At which biaxial strain in its plane does WMoSe4 (single layer) reach a band gap of 1.31 eV, within 0.01 eV? I worked this out with PBEsol calculations in VASP. Only 0, +1, +2 and +3 % are available as settings for these runs.

First I tried +1 % and got 1.49 eV. The value was above the target, so I added a run at +3 % to see the direction. That gave 1.31 eV. With that, the target of 1.31 eV is met within the tolerance, and the search is done.